This search covers 12 crystals of space group Pm. The goal is a minimum direct gap of 2.939 eV, within 0.100 eV. Each candidate is calculated in turn with HSE06@PBE in GPAW. The crystal structures were relaxed with r2SCAN before these calculations.

For every candidate, the mean atomic mass is already available. The list follows.

```
candidate    mean atomic mass (u)
Al2Ga3InN6                  38.50
Mg3Zn5Te8                   88.79
Zn2Pb6Se5S3                116.56
LaLu2YO6                    67.38
KNaH4N2                     11.77
AlIn3N4                     53.43
Al2In2SbAs3                 78.77
AlIn3P4                     61.92
Mg2ZnCdO4                   36.30
HfSi4GeN8                   33.97
TaNbO5                      50.55
AlIn3As4                    83.89
```

For crystals of space group Pm, earlier data link mean atomic mass and minimum direct gap in opposite directions. A higher mean atomic mass mostly comes with a smaller minimum direct gap. The search follows this link.

First, AlIn3As4 is calculated. It gives 0.808 eV. The value is too low. The next crystal, Al2Ga3InN6, has a lower mean atomic mass of 38.50 u. The result is 2.670 eV. The last two results, joined by a straight line, suggest a mean atomic mass of about 31.94 u. HfSi4GeN8 is nearest among those left, at 33.97 u. It gives 4.347 eV. This lies above the target. Next is Mg2ZnCdO4, whose mean atomic mass is higher, at 36.30 u. Its result is 2.737 eV. Result: none found. The mean atomic mass sought lies between 33.97 u and 36.30 u, judging by the search rule and the data gathered. Every candidate inside that window has already been tried. The best result belongs to Mg2ZnCdO4, at 2.737 eV.